GaAlAs2 (P3m1): adjusting the thickness of a film with (11-20) faces to reach a set band gap

Suppose we need GaAlAs2 (P3m1) with a band gap of 1.84 eV, within 0.02 eV. Which thickness of a film with (11-20) faces achieves this? Calculations with HSE06@PBE in GPAW 26.7.0 will tell. The crystal structures used here had previously been relaxed with r2SCAN. Calculations are available only at the following settings: 4, 8, 12 and 16 Å.

The first run, at 4 Å, gives 2.62 eV.

Our first choice was an extreme setting, and it produced a value that is too high. Only one side of the range is left to search. Running 12 Å gives 1.83 eV.

With this result inside the tolerance, the search ends after two runs.